**Finding the strain along [010] under uniaxial stress that gives GeF2 (Pnma) a wanted volume per atom**

The question here concerns GeF2 (Pnma): what strain along [010] under uniaxial stress brings its volume per atom to 16.18 Å³, give or take 0.02 Å³? Calculations with rev-vdW-DF2, carried out in VASP, provide the answer. The calculations, however, can only be carried out at -1.5, 0, +1.5 and +3 %, and at no other settings.

The search opens with a run at 0 %, and the result is 15.97 Å³. The result up to this point is too low. It is known that stretching a crystal usually gives it more volume, so the setting has to be shifted accordingly, and with +1.5 % the calculation gives 16.08 Å³. Drawing a straight line through the two latest results, we expect the target near +2.9 %. We therefore run at +3 %, the closest setting available, and obtain 16.19 Å³. This lies within the tolerance of the target, so the search ends here.